The share of Al replaced by In at which Zn2Al3GaO8 (R-3m) reaches a target lattice parameter c

For Zn2Al3GaO8 (R-3m), the share of Al replaced by In is to be found at which the lattice parameter c comes to 15.29 Å ± 0.05 Å. Each setting is calculated with PBE in VASP 6.6.1. The possible settings for a run are limited to 0, 33.3, 66.7 and 100 %, so the answer has to be found among these values.

Run 1 is made at 33.3 %. It gives 14.62 Å.

Since the result is too low and the direction of change is not yet known, a second setting, 66.7 %, is tested. It gives 14.94 Å.

The value moved toward the target but did not reach it. Going further, to 100 %, gives 15.32 Å.

This value satisfies the tolerance, so the protocol stops at this point.

For reference, interpolating between the runs gives about 97.4 % as the setting for exactly 15.29 Å.

All runs of this procedure are summarised in the following table, in chronological order.

| share replaced (%) | c (Å) |
|---|---|
| 33.3 | 14.62 |
| 66.7 | 14.94 |
| 100 | 15.32 |